We searched for the biaxial strain in its plane at which Bi2IBrCl4 (single layer) had an effective hole mass of 2.91 mₑ, allowing a deviation of 0.01 mₑ. All runs used PBEsol in GPAW 26.7.0. We could only run calculations at 0, +0.5, +1 and +1.5 %, so we limited the search to these settings.

We began with a run at 0 %, which gave 2.76 mₑ. We had started at one end of the range, and the result there was already too low. Because no setting lay further out on that side, the search could only continue in the other direction. The next run used +0.5 % and returned 2.84 mₑ. From the last two points, a straight line gave about +0.94 % for the target. The nearest available setting was +1 %. It gave 2.91 mₑ. That was close enough, and the search ended here.